# Searching sheets that contain hafnium for a target effective hole mass

Among 15 sheets that contain hafnium, we looked for an effective hole mass of 5.73 mₑ, within 0.03 mₑ. The effective hole mass was computed with PBE+D3(BJ) in GPAW 26.7.0 for one candidate at a time. Earlier calculations give the band gap of every candidate. These values are listed below.

| candidate | form | band gap (eV) |
|---|---|---|
| ZrHf3S8 | single layer | 1.2 |
| ZrHfSe4 | single layer | 0.4 |
| Hf2SeS3 | 2 layers | 0.8 |
| Hf4Se5S3 | single layer | 0.6 |
| ZrHf3Se8 | 2 layers | 0.3 |
| HfS2 | 3 layers | 1.1 |
| ZrHf2Ti2S10 | 2 layers | 0.5 |
| ZrHfTiS6 | single layer | 0.7 |
| Hf2TiS6 | 2 layers | 0.5 |
| ZrHf3Se3S5 | single layer | 0.6 |
| ZrHf2Se4S2 | 2 layers | 0.5 |
| ZrHf2TiS8 | single layer | 0.6 |
| ZrHfN2Cl2 | single layer | 2.1 |
| HfPt2S6 | 2 layers | 1.2 |
| HfTiS4 | single layer | 0.4 |

Among sheets that contain hafnium, a larger band gap mostly goes with a larger effective hole mass, according to earlier results. This trend guided the search. The first calculation, for HfTiS4, gives 0.19 mₑ. The value is too low. The next candidate, ZrHfN2Cl2, has a larger band gap of 2.1 eV and gives 5.72 mₑ. The result lies within the tolerance. This crystal is the one sought for a target of 5.73 mₑ, found after two runs.